To find the pressure that gives Al3As2P (P3m1) a lattice parameter c of 9.64 Å within 0.01 Å, I ran PBEsol calculations in VASP. The setup allows runs at 0, 1, 2, 3 and 4 GPa and at no other settings.

At 3 GPa, the first run gives 9.60 Å.

The value so far is too low. Since pressure usually shortens the lattice parameters, the next run was 2 GPa, which gave 9.64 Å.

This meets the target of 9.64 Å within the tolerance, and the search stops after two runs.